Our aim is to find the biaxial strain in the (001) plane at which SrTiO3 (cubic perovskite) has a density of 5.198 g/cm³, within 0.010 g/cm³. To this end we carry out a series of PBEsol calculations in Quantum ESPRESSO 7.5. Here the choice is limited: a run can be performed at -0.75, 0, +0.75 and +1.5 %, and at no other setting.

At 0 %, the first calculation gives a value of 5.164 g/cm³. To correct a value that is too low, we use the fact that stretching a crystal usually lowers its density. It points to -0.75 % as the next setting, for which we find 5.220 g/cm³. The search ends without a setting that hits the target. The results for the neighbouring settings -0.75 % and 0 % bracket 5.198 g/cm³, but neither lies within the tolerance. Interpolating linearly between them, the target would be reached at about -0.46 %, while the closest actual result is that of -0.75 %, 5.220 g/cm³.